Using revPBE in SIESTA, we calculate the density of TiPbS3 (cubic perovskite) at several values of the pressure until it reaches 5.319 g/cm³, within 0.020 g/cm³. Calculations are available only at 0, 1.5, 3 and 6 GPa, so the answer has to be chosen from among these settings.

At 6 GPa, the first run gives a value of 5.592 g/cm³. We know that pressure raises the density. With the value so far too high, this tells us to continue with 1.5 GPa, and that run yields 5.315 g/cm³. This meets the target of 5.319 g/cm³ within the tolerance, which ends the search.